## Finding the biaxial strain in the (11-20) plane at which Li3Al2 (R-3m) reaches a target volume per atom

Calculations with MACE-MPA-0 in MACE 0.3.16 are used to locate the biaxial strain in the (11-20) plane at which Li3Al2 (R-3m) has a volume per atom of 16.61 Å³, within 0.05 Å³. Calculations are available only at 0, +1.2, +2.4 and +3.6 %.

Beginning at +3.6 %, the calculation returns 16.91 Å³. It is known that stretching a crystal usually gives it more volume. Given a result that is too high, the search continued with +1.2 %, which gave 16.25 Å³.

From a linear estimate through the last two points, the target lies at about +2.5 %. The next run therefore uses +2.4 % and gives 16.58 Å³. The result is close enough to 16.61 Å³ to lie within the tolerance, so the search stops here.